Here is how I searched 10 crystals that contain zinc for an elastic constant C12 of 153 GPa, within 5 GPa. The runs used PBEsol in GPAW, one candidate at a time.

From earlier calculations, the candidates have the following mean nearest-neighbour distances.

| candidate | structure | mean nearest-neighbour distance (Å) |
|---|---|---|
| ZnCuP | half-Heusler | 2.425 |
| NaZn | CsCl type | 3.066 |
| ZnCd2Se3 | P3m1 | 2.533 |
| MgZn2SeS2 | I-4m2 | 2.374 |
| LiZn | Fd-3m | 2.630 |
| MgZnSn | half-Heusler | 2.749 |
| KLiZnTe2 | I-4m2 | 2.902 |
| ZnO | rock salt | 2.133 |
| MgZn2Se3 | P3m1 | 2.458 |
| ZnNi | CsCl type | 2.462 |

Earlier results for crystals that contain zinc show that those with a larger mean nearest-neighbour distance mostly have a lower elastic constant C12. I used that to pick the next candidate.

The first run was for ZnCuP. It gave an elastic constant C12 of 95 GPa. The result was below the target. So I went to a smaller mean nearest-neighbour distance and chose ZnO (2.133 Å). That gave 153 GPa. That matches 153 GPa within the tolerance. This is the one. It took two runs.